### Density of states near the Fermi level of VPBr (single layer) as a function of biaxial strain in its plane

Calculations with LDA in Quantum ESPRESSO 7.5 are used to find the biaxial strain in its plane at which VPBr (single layer) has a density of states near the Fermi level of 0.997 states/eV per atom, within 0.005 states/eV per atom. The calculations were performed on structures relaxed in advance with PBEsol. Runs are possible only at the following settings: -1, 0, +1 and +2 %.

The search is started at 0 %, where 1.031 states/eV per atom is obtained. This is too high, and one run does not show which way to go, so a second run is made at +2 %. It gives 0.969 states/eV per atom. A straight-line estimate through the last two points gives about +1.1 %. The nearest available setting is +1 %, and it yields 0.997 states/eV per atom. With this, 0.997 states/eV per atom is reached within the tolerance, and no further setting is tried.